**Strain along [0001] under uniaxial stress required for a target uniaxial stress of VMo2Si2N5 (R3m)**

The strain along [0001] under uniaxial stress is sought at which VMo2Si2N5 (R3m) has a uniaxial stress of -6.180 GPa within 0.900 GPa. Each run is a PBEsol calculation in the unnamed plane-wave code. The accessible settings are limited to -1.5, -0.75, +0.75 and +1.5 %.

Starting at -0.75 % gives -4.378 GPa. Because more stretching needs more tensile stress, a value that is too high calls for a move to -1.5 %. That setting gives -8.725 GPa. No setting meets the tolerance. The target -6.180 GPa lies between the results for -1.5 % and -0.75 %, but neither is close enough. The nearest is -0.75 %, with -4.378 GPa. Linear interpolation reaches the target at about -1.06 %.